What biaxial strain in the (010) plane gives Mg3AsP (Pmm2) a mean nearest-neighbour distance of 2.5775 Å, within 0.0040 Å? LDA calculations in SIESTA provide the answer. Calculations are available only at -3, -1.5, 0, +1.5 and +3 %.

The search starts at -1.5 %, which gives 2.5856 Å.
-3 % comes next and gives 2.5634 Å. It was chosen because the value so far is too high and stretching a crystal usually moves its atoms apart.
The neighbouring settings -3 % and -1.5 % bracket the target of 2.5775 Å, but neither result lies within the tolerance. The closest is -1.5 %, with 2.5856 Å. A straight line between the two results reaches the target at about -2.0 %.